**Screening crystals of two elements for a target Fermi velocity**

Calculations with PBEsol in GPAW 26.7.0 with local orbitals were run on one candidate at a time to find which of 14 crystals of two elements had a Fermi velocity of 5.7 ×10⁵ m/s, within 0.3 ×10⁵ m/s. Before these calculations, the structures had been relaxed with r2SCAN.

For each candidate, the mean atomic mass was known beforehand:

| candidate | mean atomic mass (u) |
|---|---|
| GaSb (I-4m2) | 95.7 |
| BaSi2 (CdI2 type) | 64.5 |
| Ag3Pt (Cu3Au type) | 129.7 |
| AlRu (CsCl type) | 64.0 |
| SiSn (NiAs type) | 73.4 |
| CoP (rock salt) | 45.0 |
| ScS (rock salt) | 38.5 |
| InAg3 (Cu3Au type) | 109.6 |
| CoN (zinc blende) | 36.5 |
| SiSn (rock salt) | 73.4 |
| AuSn (NiAs type) | 157.8 |
| AuSn (CsCl type) | 157.8 |
| CdSe (rock salt) | 95.7 |
| ZnS (rock salt) | 48.7 |

In earlier results for crystals of two elements, a higher Fermi velocity was mostly found where the mean atomic mass was higher. This trend guided the search.

The search began with CoP, whose Fermi velocity came out as 4.2 ×10⁵ m/s. Since the last result fell short of the target, AlRu was tried next, as its mean atomic mass of 64.0 u was higher. It gave 5.6 ×10⁵ m/s. This crystal was accepted as the one sought, which ended the search.